For MgZnIN (R3m), the pressure was sought at which the calculated change in volume per atom equals -15.76 % within 0.50 %. All runs used PBE in the unnamed code. At 4, 8, 12 and 16 GPa, and at no other setting, runs could be performed.

At 12 GPa, the initial value is -13.02 %. One value that is too high does not indicate how the setting should change, so 8 GPa is tried next and gives -9.80 %. A straight line through the last two runs reaches the target at about 15.4 GPa. The nearest available setting is 16 GPa, which gives -15.72 %. That is close enough to -15.76 %, and the search concludes after three runs.